The aim here is to find the biaxial strain in the (001) plane for which PtSn4 (Ccce) has a volume per atom of 22.48 Å³, to within 0.05 Å³. Calculations were carried out with Quantum ESPRESSO 7.5 at the LDA level. Runs are available at -3.6, -2.4, -1.2 and 0 % and at no other settings.

The first run, at -2.4 %, gives 22.13 Å³.

Because stretching a crystal usually gives it more volume, a result that is too low points towards 0 %. The calculation at that setting gives 22.81 Å³.

A straight line through the last two runs reaches the target at about -1.2 %. The nearest available setting is -1.2 %, which gives 22.47 Å³.

This meets the target within the tolerance, and the search is therefore complete.